# Control of the strain normal to the plane of BaMn2As2 (I4/mmm) by biaxial strain in the (100) plane

We determine, with MACE-MPA-0 in MACE 0.3.16, the biaxial strain in the (100) plane at which BaMn2As2 (I4/mmm) attains a strain normal to the plane of 1.1 % to within 0.1 %. The accessible settings are restricted to -2, -1, +1 and +2 %.

A first calculation at -1 % yields 0.7 %.

Because a crystal that is stretched in a plane usually gets thinner across it, a value that is too low points to -2 %. It gives 1.4 %. No setting meets the target of 1.1 %. It lies between the results for the neighbours -2 % and -1 %, both outside tolerance. -2 % comes closest, at 1.4 %, and a straight line between the two gives about -1.6 %.